Our question concerns LaCuSeO (P4/nmm): for which biaxial strain in the (001) plane is its volume per atom equal to 17.500 Å³, within a tolerance of 0.020 Å³? We answer it by calculation, using CP2K with PBEsol. Only the settings -2.4, -1.6, -0.8 and 0 % are available for the calculations.

A first calculation is made at −1.6 %. The result is 17.567 Å³.

Our result is too high, and we use what is known to decide the next step. As stretching a crystal usually gives it more volume, the appropriate setting is −2.4 %. With it we obtain 17.449 Å³. The results for −2.4 % and −1.6 % bracket the target of 17.500 Å³, and there is no setting between them. Neither result lies within the tolerance. The best we can report is −2.4 %, which gives 17.449 Å³, together with a linear estimate of about −2.05 % for the setting that would meet the target.